**Finding the biaxial strain in the (110) plane that gives Li2Se (antifluorite) a chosen volume per atom**

The task is to find the biaxial strain in the (110) plane at which Li2Se (antifluorite) has a volume per atom of 18.830 Å³, within 0.020 Å³, using SevenNet-l3i5 in SevenNet 0.13.0. The choice is limited to 0, +0.5, +1 and +1.5 %, since runs are possible only there.

A first run at 0 % yields 18.565 Å³. So far the result is too low, and stretching a crystal usually gives it more volume. The search therefore continues with +0.5 %, giving 18.701 Å³. By a straight line through the last two points the target lies at about +0.97 %. The run at +1 %, nearest to it, gives 18.837 Å³. That lies close enough to the target of 18.830 Å³, and the search stops here.